### Finding the share of As replaced by Sb at which BaPd2AsP (Cmm2) reaches a target lattice parameter a

Here the task is to tune the share of As replaced by Sb until the lattice parameter a of BaPd2AsP (Cmm2) is 6.0659 Å, within 0.0040 Å. The runs are done with PBEsol in VASP 6.6.1. In this exercise, calculations are limited to 0, 33.3, 66.7 and 100 %.

The first run, at 100 %, gives 6.1169 Å. With 66.7 %, the next run gives 6.0939 Å. This is the only direction left, because the first run used the last setting at one end of the range and its value was too high.

From a straight line through the last two points, the target should lie near 26 %. The closest setting we can use is 33.3 %, and there the result is 6.0642 Å. That meets the target of 6.0659 Å within the tolerance, and the search ends.

The table below lists all the runs described above, in the order in which they were made.

| share replaced (%) | a (Å) |
|---|---|
| 100 | 6.1169 |
| 66.7 | 6.0939 |
| 33.3 | 6.0642 |